# Determination of the biaxial strain in the (010) plane at which HfTiO4 (Pmn2_1) reaches a target minimum direct gap

The question is at which biaxial strain in the (010) plane the minimum direct gap of HfTiO4 (Pmn2_1) equals 3.457 eV, to within 0.010 eV. It is answered by LDA calculations carried out in SIESTA 5.4.2. Structural relaxation was performed separately, with PBEsol. Runs are available only at the following settings: -3.6, -2.4, -1.2 and 0 %.

Starting at 0 %, the result is 3.427 eV.

The first run used a setting at one end of the available range and gave a value below the target. Only settings on one side remain. The next run uses -1.2 % and gives 3.484 eV. The search ends without a setting that satisfies the tolerance. Adjacent settings -1.2 % and 0 % bracket the target of 3.457 eV, but both miss it by more than the tolerance. -1.2 % comes closest, with 3.484 eV. By linear interpolation, the target would be reached at about -0.6 %.